At which pressure does the minimum optical phonon frequency of InAlSb2 (P-4m2) reach 47.75 cm⁻¹, within 1.00 cm⁻¹? We answer this with r2SCAN calculations in GPAW. The settings you can choose from are 0, 2, 4 and 8 GPa, and nothing in between can be run.

Starting at 0 GPa, we obtain 54.37 cm⁻¹. With 2 GPa, the next run gives 50.28 cm⁻¹. This is the only direction left, because the first run used the last setting at one end of the range and its value was too high.

A straight line through the last two runs reaches the target at about 3.2 GPa. The nearest available setting is 4 GPa, which gives 45.07 cm⁻¹. Between 2 GPa and 4 GPa there is no other setting to try, and the target of 47.75 cm⁻¹ falls between their results. Neither result is within the tolerance. We report 2 GPa as the closest, with 50.28 cm⁻¹, and note that a straight line between the two results crosses 47.75 cm⁻¹ at about 3.0 GPa.